This entry tracks a search for the biaxial strain in the (0001) plane that brings the mean nearest-neighbour distance of Ta2Nb2MoC5 (R-3m) to 2.2319 Å, within 0.0010 Å, using PET-MAD-S 1.6 calculations in UPET 0.3.1. Bear in mind that we can only look at 0, +1, +2 and +3 %, since those are the settings for which runs can be done here.

The search begins at 0 %, which gives 2.2188 Å. The value so far is too low. Since stretching a crystal usually moves its atoms apart, the next setting to try is +1 %, which gives 2.2248 Å. A straight line through the last two runs reaches the target at about +2.2 %. The nearest available setting is +2 %, which gives 2.2325 Å. That is close enough to the target of 2.2319 Å, and the search ends.